# Finding the biaxial strain in the (100) plane that gives CoNiSi4 (Pmmn) the volume per atom we want

We now use MACE 0.3.16 and MACE-MPA-0 to find out at what biaxial strain in the (100) plane the volume per atom of CoNiSi4 (Pmmn) comes to 13.54 Å³, allowing a tolerance of 0.04 Å³. Only the following settings are available for the runs: -3, -1.5, 0, +1.5 and +3 %.

The first run, at 0 %, gives 13.15 Å³. At the moment the value is too low. It helps to recall that stretching a crystal usually gives it more volume. Following this, we choose +3 %, and the result is 13.57 Å³. That is close enough to the target of 13.54 Å³, and we can stop. Interpolating between the runs we have made, exactly 13.54 Å³ corresponds to about +2.79 %.